### Finding the strain along [001] under uniaxial stress that gives TiAl2Ni (I4/mmm) the wanted maximum atomic spin moment

At which strain along [001] under uniaxial stress does the maximum atomic spin moment of TiAl2Ni (I4/mmm) reach 0.77 μB, within 0.01 μB? To answer this, we ran PBE calculations in FLEUR. Keep in mind that results exist only at 0, +1.5, +3 and +4.5 %.

Starting at +1.5 %, we get 0.70 μB. The target is higher than that, but one point isn't enough to know which way to go. A run at 0 % gives 0.69 μB. The last step went the wrong way, so the next run is on the other side, at +4.5 %. It gives 0.77 μB. This is close enough to the target of 0.77 μB, and the search ends after three runs.